You wanted to know which of the 10 crystals that contain lutetium has a volume per atom of 10.39 Å³, within 0.20 Å³. Since the volume per atom has to be calculated for one candidate at a time, I ran them one after another with SevenNet-0+D3(BJ) in SevenNet 0.13.0. For every candidate the mean atomic mass was already available, as the table below shows.

```
candidate,mean atomic mass (u)
LaLuAl2O6 (I-42m),46
Lu4NbInO10 (Cc),67
LuYAl2O6 (I-42m),41
Lu2ScAlO6 (C2/m),52
LuScO3 (R-3c),54
LuIn3O6 (R3),62
Lu2AlGaO6 (R3),54
LuSbO4 (P2_12_12),60
Lu4P2O3 (P-6m2),90
LuAl2GaO6 (C2/m),39
```

In earlier results for crystals that contain lutetium, the ones with a higher mean atomic mass mostly have a larger volume per atom too, so I picked candidates with that in mind.

For LuScO3, the first one I calculated, the result was 13.08 Å³.

To bring the value down, the next candidate needed a lower mean atomic mass, so I took LuYAl2O6 (41 u), which gave 9.95 Å³.

On a straight line through the previous two points the target falls at a mean atomic mass of about 43 u. Taking the nearest candidate left, LaLuAl2O6 (46 u), gave 10.35 Å³.

This is therefore the crystal the search was meant to find, reached after three runs.